Using MACE-MPA-0 in MACE, we look for the strain along [100] under uniaxial stress that brings the uniaxial stress of MgTiCo6C2 (P4/mmm) to -3.27 GPa, within 0.60 GPa. Only the settings -2, -1, +1 and +2 % are available for runs.

The first run, at -2 %, gives -6.51 GPa. So far the result is too low, and we know that more stretching needs more tensile stress. That points to -1 % as the next setting. It gives -3.15 GPa.

That is close enough to the target of -3.27 GPa, and the search stops after two runs. If we interpolate between the runs, exactly -3.27 GPa corresponds to about -1.04 %.